**Band gap of GaCuSe2 (chalcopyrite) versus pressure: search for a target value**

The aim is to find the pressure at which the band gap of GaCuSe2 (chalcopyrite) reaches 0.49 eV, within 0.05 eV. Calculations with PBE in the unnamed plane-wave code are used. Only the settings 0, 2.1, 4.5, 9, 15 and 22.5 GPa are accessible to the calculations.

At 0 GPa, the first run yields 0.00 eV.

With the value of the first run too low at the extreme setting, the search can proceed in one direction only. It continues with 2.1 GPa, giving 0.12 eV.

The last two runs, joined by a straight line, point to about 8.6 GPa. The nearest setting, 9 GPa, gives 0.48 eV.

This is within tolerance of the target, 0.49 eV, and the search ends after three runs.

The runs described above are collected below in the order performed.

```json
[
  {"pressure (GPa)": 0, "band gap (eV)": 0.00},
  {"pressure (GPa)": 2.1, "band gap (eV)": 0.12},
  {"pressure (GPa)": 9, "band gap (eV)": 0.48}
]
```